Which of the crystals of three elements has the wanted band gap

Which of 8 crystals of three elements comes to a band gap of 1.959 eV, give or take 0.090 eV? To find out, PBE calculations in GPAW are run for one candidate at a time. Before these calculations, each structure was relaxed with PBEsol.

For each candidate, the table gives the mean atomic mass, which is known in advance.

| candidate | structure | mean atomic mass (u) |
|---|---|---|
| ZrTiO4 | Cmmm | 33.85 |
| Hf2TiC3 | I4/mmm | 73.48 |
| PbTiO3 | I4/m | 60.61 |
| LaTiSi2 | Pmn2_1 | 60.74 |
| ZrSn3O6 | P4/mmm | 54.33 |
| Ga2InSb3 | Cmc2_1 | 103.26 |
| HfSiO4 | I4_1/amd | 45.10 |
| Ga2SbP | P-4m2 | 73.05 |

For crystals of three elements, earlier calculations indicate that where the mean atomic mass is higher, the band gap is mostly smaller. This trend steers the search. The first candidate is Hf2TiC3, with a calculated band gap of 0.000 eV. Since the result lies below the target, the next candidate should have a lower mean atomic mass. The crystal HfSiO4, with 45.10 u, gives 5.471 eV. A linear estimate through the previous two points places the target at a mean atomic mass near 63.32 u. Of the untried candidates, LaTiSi2 with 60.74 u lies closest and comes out at 0.000 eV. A straight line through the last two results puts the target at a mean atomic mass of about 55.14 u. Of the candidates left, ZrSn3O6 comes nearest, at 54.33 u, and gives 1.790 eV. After four runs, the closest result remains that of ZrSn3O6, at 1.790 eV. The search rule and the values obtained so far indicate that the wanted crystal has a mean atomic mass between 45.10 u and 54.33 u, and as no untried candidate lies in that range, the search ends without a match.